The question is at which biaxial strain in the (001) plane the strain normal to the plane of BaSr2Ti3O9 (P4/mmm) reaches -0.5 %, within 0.1 %. I answered it with calculations using PBEsol in Quantum ESPRESSO. The available runs are at -1.6, -0.8, +0.8 and +1.6 %, and computing at any other setting was not possible.

The first run, at -0.8 %, gives 0.5 %.

Given that a crystal that is stretched in a plane usually gets thinner across it and that the result is too high, +0.8 % is next. That run returned -0.5 %.

That is within tolerance of the target, so the search stops here.